For Mg6SeS5 (P3m1), which biaxial strain in the (10-10) plane gives a mean nearest-neighbour distance of 2.4853 Å within 0.0020 Å? Calculations with SevenNet-0 in SevenNet 0.13.0 decide. Only the settings -2, -1, 0, +1 and +2 % are available for calculation.

Starting at 0 %: 2.4757 Å.

Result so far: too low. Known relation: stretching a crystal usually moves its atoms apart. Next setting accordingly: +1 %. Value: 2.4863 Å.

That meets the target of 2.4853 Å within the tolerance, so no further run is needed.